Finding a crystal with a given band gap among crystals that contain hafnium

Task: among 11 crystals that contain hafnium, find one whose band gap is 4.4 eV, within 0.2 eV. Candidates are computed one after another. We use PBEsol in GPAW.

The volume per atom of every candidate is known from earlier calculations. It is shown below.

```
candidate  structure  volume per atom (Å³)
HfSi3C4        P-4m2                  11.7
HfSiO4        P4/nbm                   9.6
Hf4Tl2Sn        Cmmm                  21.6
Zr2HfO6        P-3m1                  10.7
HfSi5N8           Pm                  11.5
SrHf5           P2/m                  24.2
ZrHf2GeO8       P2/m                  11.8
Hf6C5           C2/m                  13.4
CaHfMoO6       F-43m                  13.6
ScHfNi4        F-43m                  13.2
ZrHfC2O8       I-4m2                   9.2
```

The choice rests on earlier results for crystals that contain hafnium. There, a larger volume per atom mostly comes with a smaller band gap.

1. We start with SrHf5. The result is 0.0 eV.
2. The value falls short of the target. We pick a smaller volume per atom. ZrHf2GeO8 has 11.8 Å³ and yields 2.5 eV.
3. The result lies below the target. So we move to a smaller volume per atom. ZrHfC2O8, with 9.2 Å³, gives 4.3 eV.

That is the crystal we wanted. The search took three runs.